Here it is shown how the thickness of a film with (10-10) faces can be found at which the mean nearest-neighbour distance of NiTe2 (CdI2 type) equals 2.5225 Å to within 0.0010 Å. Each run is a calculation with PBEsol in SIESTA. Calculations can be run only at the following settings: 6.7, 10, 13.3 and 16.6 Å.

First, the calculation is run at 16.6 Å, giving 2.5457 Å. A value that is too high was found at the first setting, which lies at the edge of the available range. All remaining candidates are on one side of it. 13.3 Å is therefore chosen, and the result is 2.5382 Å.

The last step went in the right direction but not far enough. The next run is therefore made further on, at 10 Å, and gives 2.5336 Å. The value has moved towards the target, but not far enough. So the setting is moved further in the same direction, to 6.7 Å, where 2.5220 Å is obtained. The target is therefore met within the tolerance, and the search ends here after four runs.